Which strain along [100] under uniaxial stress brings the volume per atom of CrMoBiSb3 (Pm) to 23.00 Å³, within 0.03 Å³? PBEsol calculations in VASP give the answer. We can run at -2.4, -1.2, 0, +1.2 and +2.4 % only.

First run at +2.4 %: 23.49 Å³. The value so far is too high. Since stretching a crystal usually gives it more volume, the next run uses +1.2 %, which gives 23.17 Å³. A straight line through the two latest runs hits the target at about +0.6 %. At 0 %, the nearest available setting, the result is 23.09 Å³. A straight line through the last two runs reaches the target at about -1.3 %. The nearest available setting, -1.2 %, gives 23.01 Å³. That is close enough to the target of 23.00 Å³, and the search stops after four runs.